## Determination of the pressure at which Li2TaNbO6 (Amm2) attains a specified minimum direct gap

At what pressure does the minimum direct gap of Li2TaNbO6 (Amm2) reach 3.89 eV, within 0.01 eV? Calculations with rSCAN in GPAW are used to answer this. The calculations start from structures relaxed beforehand with PBEsol. Results can be obtained at 0, 5, 10 and 20 GPa and at no other setting.

The initial run is made at 0 GPa and gives 3.92 eV. At the extreme setting used first, the value was too high. This leaves only the settings on one side to be tried. The run at 10 GPa gives 3.86 eV.

The straight line through the two most recent results meets the target at about 5.0 GPa. The nearest possible setting is 5 GPa, and it gives 3.89 eV. That result lies within the tolerance, and the search is complete.